At what biaxial strain in the (001) plane is the volume per atom of GeSnO4 (Cmmm) equal to 10.75 Å³, within 0.01 Å³? We answer with PET-MAD-S 1.6 runs in UPET. Only the settings -0.5, 0, +0.5 and +1 % can be used for runs.

Start at −0.5 %: the result is 10.61 Å³. With the value too low and given that stretching a crystal usually gives it more volume, the search moves to 0 %. Result: 10.68 Å³. A straight line through the last two runs reaches the target at about +0.50 %. The nearest available setting is +0.5 %, which gives 10.75 Å³. The result meets the target 10.75 Å³ within the tolerance, so no further run is needed.

The runs are listed below in the order in which they were made.

```
strain (%)  volume per atom (Å³)
−0.5                       10.61
0                          10.68
0.5                        10.75
```